**Search over strain along [100] under uniaxial stress for a target band gap of W4Se7S (Cm)**

This search looked for the strain along [100] under uniaxial stress that brought the band gap of W4Se7S (Cm) to 0.93 eV, within 0.01 eV, using LDA calculations in SIESTA. No runs were possible at settings other than -1.5, 0, +1.5 and +3 %.

The first run, at 0 %, gave 0.78 eV. The value was below the target. With only one run the direction was unknown, so a second run followed at +3 %, giving 0.93 eV. That value was close enough to 0.93 eV, and the search stopped there, having taken two runs.